A search over crystals that contain barium for a given mean nearest-neighbour distance

Calculations with PET-MAD-S 1.6 in UPET 0.3.1 are used to identify which of 10 crystals that contain barium has a mean nearest-neighbour distance of 2.4634 Å, to within 0.0300 Å. They are done one candidate at a time.

Each candidate's mean atomic mass is available beforehand and is shown in the table.

<table>
<tr><th>candidate</th><th>structure</th><th>mean atomic mass (u)</th></tr>
<tr><td>BaCl2</td><td>fluorite</td><td>69.4</td></tr>
<tr><td>Ba4HCl4F3</td><td>I-42m</td><td>62.4</td></tr>
<tr><td>BaSi6N8</td><td>Imm2</td><td>27.9</td></tr>
<tr><td>BaSrCdAs2</td><td>P3m1</td><td>97.4</td></tr>
<tr><td>Ba3Al2Si2</td><td>Immm</td><td>74.6</td></tr>
<tr><td>BaCdF4</td><td>P4/mmm</td><td>54.3</td></tr>
<tr><td>BaCaF4</td><td>P4/mmm</td><td>42.2</td></tr>
<tr><td>BaHgBi</td><td>P-6m2</td><td>182.3</td></tr>
<tr><td>BaSrCl4</td><td>P4/mmm</td><td>61.1</td></tr>
<tr><td>BaPdAs</td><td>P-6m2</td><td>106.2</td></tr>
</table>

Earlier results for crystals that contain barium show that those with a higher mean atomic mass mostly have a larger mean nearest-neighbour distance. This guides the choice of the next candidate.

For BaPdAs, taken first, the result is 2.8376 Å. This is too high, so a crystal with a lower mean atomic mass is chosen next: Ba3Al2Si2, with a mean atomic mass of 74.6 u. It gives 2.9692 Å. The calculation for Ba3Al2Si2 does not follow the rule of thumb, since it moved away from the target. The mean atomic mass alone is therefore not decisive, and the search continues. Since the value lies above the target, BaSi6N8 follows, with its lower mean atomic mass of 27.9 u. It yields 1.7820 Å. The last two results indicate, by a linear estimate, a mean atomic mass of roughly 54.7 u. Among those left, BaCdF4 with 54.3 u is nearest, and its result is 2.4401 Å. With this value the target of 2.4634 Å is met within the tolerance, and this crystal is taken as the one sought.